Searching crystals of space group I4_1/a for a wanted band gap

Which of these 8 crystals of space group I4_1/a has a band gap of 3.754 eV, within 0.100 eV? The band gap is calculated with WC in SIESTA, one candidate at a time. The structures used here come from an earlier relaxation with PBE. The mean atomic mass is already known for every candidate and is listed below.

| candidate | mean atomic mass (u) |
|---|---|
| TaBiO4 | 75.65 |
| HfNbO4 | 55.90 |
| ZrSiO4 | 30.55 |
| BiVO4 | 53.99 |
| BiSbO4 | 65.79 |
| ZrGeO4 | 37.98 |
| GeSnO4 | 42.56 |
| HfGeO4 | 52.52 |

The choice is guided by earlier results for crystals of space group I4_1/a, where the band gap is mostly smaller when the mean atomic mass is higher.

We start with BiSbO4, which gives 2.129 eV. The result is below the target, so the next candidate should have a lower mean atomic mass. HfGeO4, with 52.52 u, comes out at 3.808 eV. This crystal is the one we were after, and the search ends.